Finding the biaxial strain in the (110) plane at which PbTiO3 (P4mm) reaches a target minimum direct gap

Calculations with TPSS in VASP are used to determine the biaxial strain in the (110) plane at which the minimum direct gap of PbTiO3 (P4mm) equals 2.26 eV, within a tolerance of 0.01 eV. The geometries entering these calculations come from an earlier relaxation with PBEsol. Only the settings -1.5, -1, -0.5 and 0 % can be used in the calculations.

A first calculation is made at -0.5 %. The result is 2.23 eV. Too low so far. To find out which way the value moves, we try 0 % and obtain 2.27 eV. The result falls within the tolerance, and the search stops after two runs. By interpolation, the setting giving exactly 2.26 eV is about -0.125 %.